We sought the biaxial strain in the (001) plane at which the volume per atom of W3Mo5 (C2) reached 15.380 Å³ to within 0.040 Å³, using PET-OMAD-S calculations in UPET. The available runs covered -2.4, -1.2, 0, +1.2 and +2.4 % and no other settings.

At 0 %, the first result was 15.481 Å³.

-1.2 % came next and gave 15.304 Å³. It was chosen because the value had been too high and stretching a crystal usually gives it more volume. Between the neighbouring settings -1.2 % and 0 % the result passed the target of 15.380 Å³, but both values were outside the tolerance. We therefore recorded -1.2 %, whose value of 15.304 Å³ was closest, and noted that a straight line between the two results reached the target at about -0.7 %.